The aim is to identify which of 13 bismuth-doped crystals has a substitution energy of 6.8 eV, within 0.2 eV. The substitution energy is calculated for one candidate at a time with PET-OMat-S in UPET 0.3.1.

The table below lists the change in volume per atom of the candidates, as determined in earlier calculations.

| candidate | crystal structure | defect | change in volume (%) |
|---|---|---|---|
| MgCu3Se2S2 | P3m1 | Bi-doped, cell of 32 atoms | 2.104 |
| ScInTe2 | R3m | Bi-doped, cell of 28 atoms | -0.196 |
| Si5GeN8 | Pm | Bi-doped, cell of 42 atoms | 3.937 |
| Si3Ge4Sn | Amm2 | Bi-doped, cell of 32 atoms | 2.393 |
| Ta2NbN3 | P-6 | Bi-doped, cell of 36 atoms | 1.845 |
| NbN | WC type | Bi-doped, cell of 36 atoms | 2.413 |
| Sc2Ge2O7 | C2/m | Bi-doped, cell of 33 atoms | 2.351 |
| SiGe5N8 | I-4 | Bi-doped, cell of 28 atoms | 4.798 |
| HfNbCN | R3m | Bi-doped, cell of 28 atoms | 3.547 |
| Ta2Nb3C5 | R-3m | Bi-doped, cell of 40 atoms | 2.568 |
| TaAs | I4_1md | Bi-doped, cell of 36 atoms | 1.714 |
| MgZnSi2O6 | R3 | Bi-doped, cell of 40 atoms | 5.990 |
| TiSiC2 | P3m1 | Bi-doped, cell of 48 atoms | 2.502 |

In earlier results for bismuth-doped crystals, the change in volume per atom and the substitution energy mostly rise together: a larger change in volume per atom goes with a higher substitution energy. This trend is used in selecting the next candidate.

1. Starting with Bi-doped SiGe5N8, a value of 4.4 eV was obtained.
2. Being below the target, the result points to a larger change in volume per atom. For Bi-doped MgZnSi2O6 (change in volume per atom 5.990 %), the calculation gave 6.9 eV.

This crystal reproduces 6.8 eV within the tolerance and is therefore the one that was looked for.